### Which of the crystals that contain arsenic has the wanted volume per atom

Which of 13 crystals that contain arsenic gives a volume per atom of 28.657 Å³? We accept results within 0.300 Å³. Calculations use PBEsol in VASP 6.6.1, one candidate at a time. Each candidate comes with a known mean atomic mass, shown here.

| candidate | structure | mean atomic mass (u) |
|---|---|---|
| Al4In4Bi4AsP3 | Imm2 | 98.19 |
| Al4SbAs2P | I-4 | 51.31 |
| Al2In5As5P2 | R3m | 76.04 |
| Al2GaIn3Sb3As3 | Pm | 88.18 |
| Al2Ga4As5P | P1 | 61.54 |
| AlGa4In3As8 | R3m | 78.11 |
| Ga3InAs4 | Pm | 77.96 |
| In6SbAsP4 | Cm | 84.12 |
| Ca2ScAsO6 | I4/m | 29.60 |
| CaMgAsI | Pmm2 | 66.55 |
| Ca3VAs2C | P-6m2 | 47.58 |
| Al5Ga3As8 | Cm | 58.97 |
| Ca4AsPO | I4mm | 40.32 |

The choice is guided by earlier results for crystals that contain arsenic. They show that a higher mean atomic mass mostly comes with a larger volume per atom.

For Ca3VAs2C, the first candidate, we get 21.539 Å³. The value falls short. Al2In5As5P2 has a higher mean atomic mass, namely 76.04 u. We calculate it and get 25.848 Å³. Drawing a straight line through the last two results gives a mean atomic mass of about 94.59 u. We pick Al4In4Bi4AsP3, whose mean atomic mass of 98.19 u is closest. It gives 28.573 Å³. The result is close enough to the target. So this crystal is the one we wanted.